Which strain along [1-100] under uniaxial stress gives HfSiC2 (P3m1) a minimum direct gap of 1.163 eV, to within 0.010 eV? This is determined by calculations with PBEsol in Quantum ESPRESSO. The available settings are -2.4, -1.6, -0.8 and 0 %, and runs at any other setting are not possible.

At -1.6 %, the result is 1.193 eV.

The value is too high, and a single point gives no direction. A second run at 0 % gives 1.341 eV.

The result moved further from the target, so the setting is changed the other way, to -2.4 %. It gives 1.132 eV.

Result: no setting within tolerance. Best available is -1.6 % at 1.193 eV. The target of 1.163 eV falls between -2.4 % and -1.6 %, and a linear fit between them gives about -1.99 %.